The question to be answered is at which biaxial strain in the (11-20) plane the volume per atom of LaB2 (P6/mmm) reaches 14.248 Å³, within 0.040 Å³. It is answered by calculations with PET-MAD-S 1.6 in UPET. Calculations can be carried out at the following settings only: -1.5, 0, +1.5 and +3 %.

The search is begun at 0 %, where 13.671 Å³ is found.

It is known that stretching a crystal usually gives it more volume. With the current value too low, the setting is therefore moved to +3 %, and 14.227 Å³ is obtained.

Since this lies within the tolerance, no further run is needed.